We search 11 single layers for an effective hole mass of 1.367 mₑ, within 0.050 mₑ, calculating one candidate at a time with r2SCAN+D3(BJ) in VASP 6.6.1.

The table below lists the band gap of each candidate from earlier calculations.

| candidate | band gap (eV) |
|---|---|
| SnO2 | 3.4 |
| Bi2Sb2Te5S | 0.9 |
| ZrHfTiS6 | 1.1 |
| MgI2 | 4.3 |
| AgSbP2Se6 | 1.6 |
| Zr2HfSnS8 | 1.3 |
| SbI3 | 2.5 |
| ZrSn3Se8 | 0.5 |
| Sb4Te4SeS | 1.0 |
| As2Te3 | 0.7 |
| MgH2O2 | 4.0 |

For single layers, earlier results indicate that the effective hole mass is mostly larger where the band gap is larger. The choice of candidates follows this.

The search begins with As2Te3. Its effective hole mass is 0.242 mₑ.

Being below the target, this calls for a larger band gap. AgSbP2Se6, at 1.6 eV, gives 0.998 mₑ.

Below the target, the search moves to a larger band gap and takes SbI3 (2.5 eV). This gives 1.371 mₑ.

The crystal matches the target value 1.367 mₑ within the tolerance, which ends the search.